### Adjusting biaxial strain in the (001) plane to reach a target mean nearest-neighbour distance in SrNi2As2 (I4/mmm)

For SrNi2As2 (I4/mmm), the biaxial strain in the (001) plane is varied until the mean nearest-neighbour distance comes to 2.6299 Å within 0.0020 Å, with each run calculated by RPBE in SIESTA. The available settings are 0, +1, +2 and +3 %, and runs at settings in between are not possible.

The search begins at 0 %, which gives 2.6040 Å. At present the value is too low. Physics tells us that stretching a crystal usually moves its atoms apart, so +1 % comes next. Its result is 2.6139 Å.

A straight line through the last two runs reaches the target at about +2.6 %. The nearest available setting is +3 %, which gives 2.6336 Å. The target lies between the results at +1 % and +3 %, so the next run is at +2 %, in between. It gives 2.6247 Å. At this point the search stops with no setting inside the tolerance. For the neighbours +2 % and +3 % the results enclose 2.6299 Å, and the nearer one is +3 %, with 2.6336 Å. Drawing a straight line between the two results gives about +2.6 % for the target.

For reference, all runs carried out so far are collected here in the order they were made.

| strain (%) | mean nearest-neighbour distance (Å) |
|---|---|
| 0 | 2.6040 |
| 1 | 2.6139 |
| 3 | 2.6336 |
| 2 | 2.6247 |